The search covers 12 crystals that contain tantalum, with a target Young's modulus of 552.6 GPa and a tolerance of 9.0 GPa. Calculations are made with PET-MAD-S 1.6 in UPET, one candidate at a time.

For each candidate, the mean nearest-neighbour distance from previous calculations is shown in the table below.

| candidate | structure | mean nearest-neighbour distance (Å) |
|---|---|---|
| TaAl3 | I4/mmm | 2.71 |
| Ti2Ta | P3m1 | 2.72 |
| TaNb3Si3Ge | Pm | 2.61 |
| Ta2V3CN4 | Cm | 2.09 |
| Ti3TaAl2N2 | P3m1 | 2.28 |
| TaSi8SnC10 | R3m | 1.90 |
| TiTaMoSi6 | P2 | 2.53 |
| TiTaSi2Ge2 | C2 | 2.57 |
| TiTaMo4 | Cmmm | 2.72 |
| Ta3NbP4 | C2 | 2.53 |
| Hf3TaC4 | Pm-3m | 2.29 |
| TaAl6W | C2/m | 2.69 |

In choosing among the candidates, use is made of the observation that, for crystals that contain tantalum, a larger mean nearest-neighbour distance mostly goes with a lower Young's modulus. A Young's modulus of 411.5 GPa is obtained for Hf3TaC4, the first candidate. Too low. A smaller mean nearest-neighbour distance is chosen next, that of Ta2V3CN4 (2.09 Å), which yields 548.4 GPa. The search among the crystals ends here, since this one fulfils the condition.